**Finding among crystals of space group P3m1 a crystal with a given bulk modulus**

The target is a bulk modulus of 55.86 GPa, within 5.00 GPa, and the candidates are 11 crystals of space group P3m1. Calculations with PET-OMat-S in UPET are run for one candidate after another. Previous calculations have determined the volume per atom of each candidate. These values are collected in the table below.

```
candidate     volume per atom (Å³)
Ni3PdSiGe                    12.32
Cd7HgSe8                     30.02
Sc4AlGa3N8                   13.04
Zr2Si3C5                     12.85
In4As3P                      28.85
KNaGe7                       22.56
HfWN2                        13.47
AlCoAg                       14.47
Ni5Pd3Si2Ge2                 13.06
AlCuRh                       13.73
Mg3HgTe2S2                   29.04
```

In earlier results for crystals of space group P3m1, the bulk modulus mostly falls as the volume per atom rises, so that a larger volume per atom goes with a lower bulk modulus. The candidates are chosen accordingly.

The first crystal to be calculated is Sc4AlGa3N8, and the result is 149.23 GPa. To bring the value down, the next candidate should have a larger volume per atom. The choice is KNaGe7, at 22.56 Å³, which gives 37.92 GPa. To bring the value up, the next candidate should have a smaller volume per atom. The choice is AlCoAg, at 14.47 Å³, which gives 110.43 GPa. With the results at hand and the rule that steered the search, a suitable crystal would have a volume per atom somewhere between 14.47 Å³ and 22.56 Å³. Among the candidates not yet tried, none lies in that range, and the search is closed after three runs. For reference, the closest value found was 37.92 GPa, obtained for KNaGe7.